The question here is which biaxial strain in the (11-20) plane gives IrTe2 (CdI2 type) a volume per atom of 25.21 Å³, within 0.05 Å³. We calculate the volume per atom with rev-vdW-DF2, using CP2K 2026.2. For this question, the available settings are -1.5, -0.75, 0, +0.75 and +1.5 %, and we cannot compute any values in between.

The first run, at +0.75 %, gives 25.95 Å³. The current value is too high, and stretching a crystal usually gives it more volume. The next setting is therefore 0 %. It returns 25.72 Å³. The last two runs suggest, by a straight line, that the target lies at about -1.66 %. We therefore run at -1.5 %, the closest available choice, and get 25.24 Å³. This lies within the tolerance of the target, so the search ends after three runs.